Finding the biaxial strain in the (0001) plane that gives MnNi (R-3m) a chosen strain normal to the plane

Let me now determine at which biaxial strain in the (0001) plane the strain normal to the plane of MnNi (R-3m) equals 0.77 % to within 0.20 %. I calculate it with LDA, running VASP 6.6.1. Runs are possible at -3, -1.5, +1.5 and +3 %, and at no other settings.

My first calculation is at +3 %. It gives -1.56 %. The value so far is too low. Since a crystal that is stretched in a plane usually gets thinner across it, I move to +1.5 %, which gives -0.79 %. A linear estimate based on the last two runs points to about -1.5 %. At -1.5 %, the nearest available setting, the result is 0.82 %. That is within the tolerance, so I stop here.